## Finding a crystal with a given Young's modulus among crystals with the wurtzite structure

Goal: among 9 crystals with the wurtzite structure, find one whose Young's modulus is 131.3 GPa within 5.0 GPa. Method: PBEsol calculations in ABINIT, one candidate after another.

The following table gives the mean nearest-neighbour distance of the candidates, taken from earlier calculations.

```
candidate  mean nearest-neighbour distance (Å)
GaP                                      2.354
MgSe                                     2.570
BP                                       1.954
LiI                                      2.744
InP                                      2.543
ZnO                                      1.969
AlP                                      2.369
LiF                                      1.863
LiBr                                     2.514
```

The choice is guided by earlier results for crystals with the wurtzite structure. In these, the crystals with a larger mean nearest-neighbour distance mostly have a lower Young's modulus. The first calculation is for LiI and gives 12.6 GPa. To raise the result, we choose a smaller mean nearest-neighbour distance. The candidate AlP (2.369 Å) gives 112.9 GPa. From the last two results, a straight line points to a mean nearest-neighbour distance near 2.300 Å. GaP is nearest among those left, with 2.354 Å, and gives 129.8 GPa. This crystal meets the target of 131.3 GPa within the tolerance. The search ends here, after three runs.